### A crystal with a given density among crystals that contain oxygen

Which of 16 crystals that contain oxygen has a density of 8.8 g/cm³, within 0.2 g/cm³? The density is calculated with MACE-MPA-0 in MACE 0.3.16, one candidate at a time.

The mean atomic mass of each candidate is already known and is listed below.

```
candidate            mean atomic mass (u)
ZrMn2SnO6 (R3)                      41.58
La2CdSiO6 (P4/mmm)                  51.43
MnBiO3 (R3m)                        62.38
NaAlGaAgO4 (P3m1)                   36.45
LaTiAlPbO6 (P4/nmm)                 51.70
CdGe2SnO7 (C2)                      44.40
CaRuPbO4 (I4mm)                     58.91
Mg3Zn2O5 (R-3m)                     28.37
SnPb3O6 (R-3)                       83.63
Na2TeO (P31m)                       47.39
La4AlGa3O12 (R-3)                   49.19
ScGa2InO6 (Cm)                      39.52
Hf2NbIrO8 (Cmm2)                    64.17
Zr3NbO8 (Pmmm)                      41.21
HfTiPb2O6 (Imm2)                    73.68
CaCuTeO (Pmmm)                      61.81
```

Earlier results for crystals that contain oxygen show that those with a higher mean atomic mass mostly have a higher density. This guides the choice of the next candidate.

We start with Na2TeO and obtain 3.4 g/cm³. The result is too low. With a higher mean atomic mass of 83.63 u, SnPb3O6 is next and gives 9.2 g/cm³. This is too high, so the next candidate has a lower mean atomic mass: HfTiPb2O6, at 73.68 u. It gives 8.9 g/cm³. The match is within the tolerance, so the search over crystals is complete.